Here are 11 crystals that contain aluminium. We want one whose band gap comes to 0.88 eV, within 0.10 eV. Candidates are calculated one after another with LDA in GPAW. The atomic positions and cells come from an earlier relaxation with r2SCAN.

Each candidate comes with a known mean atomic mass:

| candidate | structure | mean atomic mass (u) |
|---|---|---|
| AlAgTeS | I2_12_12_1 | 73.63 |
| AlGa2In2Sb5 | I-4m2 | 100.49 |
| CaAl2 | cubic Laves | 31.35 |
| Sc3AlIn3N7 | Cm | 43.17 |
| Al4As3N | Amm2 | 43.34 |
| LaYAl2O6 | Imm2 | 37.78 |
| AlGaInP3 | P6_3mc | 50.74 |
| AlCd2AgSe4 | Pmm2 | 84.44 |
| AlGa2P3 | C2 | 43.23 |
| AlIn3Sb4 | Amm2 | 107.31 |
| AlGa3B2N6 | Cm | 28.48 |

The choice of candidates draws on a trend seen in crystals that contain aluminium. There, a higher mean atomic mass mostly goes with a smaller band gap.

We start with AlGa2In2Sb5. The calculation gives 0.00 eV. The result is too low. The next pick is AlCd2AgSe4, with a lower mean atomic mass of 84.44 u. It returns 0.00 eV. The result falls short. We turn to a crystal with a lower mean atomic mass: AlAgTeS, at 73.63 u. Its result is 0.86 eV. This crystal is the one the search was looking for.